The target is a volume per atom of 25.9 Å³ for InP (wurtzite), with a tolerance of 0.1 Å³. The setting varied is the biaxial strain in the (11-20) plane. Each run uses GFN1-xTB in tblite 0.8.0. Runs were possible only at the settings -3, -2, -1 and 0 %.

At 0 %, the calculation yields 26.7 Å³. The result so far is too high. It is known that stretching a crystal usually gives it more volume. The next run therefore uses -1 %. It gives 26.4 Å³.

A straight line through the last two runs reaches the target at about -2.7 %. The nearest available setting is -3 %. It gives 25.9 Å³. The result is within the tolerance. No further runs are needed.